### A wanted electronic permittivity among crystals of space group Immm: search notes

Aim: find which of 13 crystals of space group Immm reaches an electronic permittivity of 4.893, give or take 0.200. Method r2SCAN, program unnamed, one crystal at a time.

I collect the minimum direct gap of each candidate from earlier calculations in the table below.

| candidate | minimum direct gap (eV) |
|---|---|
| Si3SnO8 | 4.6 |
| HfSi3O8 | 4.3 |
| Ti2SiGeO8 | 1.6 |
| LiC | 4.0 |
| Hf3GeO8 | 2.9 |
| Hf3SiO8 | 3.3 |
| Hf3SnO8 | 3.4 |
| Hf3PbO8 | 1.9 |
| SrCa2O3 | 3.4 |
| YSc2In2N5 | 1.6 |
| Mg2SnS3 | 1.3 |
| KIn2Cl3 | 2.5 |
| Ti3SnO8 | 2.2 |

Among crystals of space group Immm, a larger minimum direct gap has mostly gone with a lower electronic permittivity in earlier results, so I let the minimum direct gap guide my choice. First candidate: Hf3SiO8. Its electronic permittivity comes out as 4.274. Since the value is too low, I pick Hf3GeO8, whose minimum direct gap is smaller at 2.9 eV. Result: 4.386. That is below the target. I move to a smaller minimum direct gap and take KIn2Cl3 (2.5 eV), which gives 3.980. Against the rule of thumb, KIn2Cl3 takes me further from the target. The minimum direct gap alone does not decide it, and I go on. Since the value is too low, I pick Hf3PbO8, whose minimum direct gap is smaller at 1.9 eV. Result: 4.768. This is the crystal sought. Search finished after four runs.